The biaxial strain in its plane at which Sb2Te2S (single layer) reaches a target film height

At which biaxial strain in its plane does the film height of Sb2Te2S (single layer) come to 7.13 Å, within 0.01 Å? We determine this with LDA in VASP 6.6.1. The available settings are -0.75, 0, +0.75 and +1.5 %, and no others.

The first run, at 0 %, gives 7.07 Å.

The result falls short of the target, but one run alone does not indicate the direction. A second run at −0.75 % gives 7.13 Å.

This lies within the tolerance of the target, so the search ends.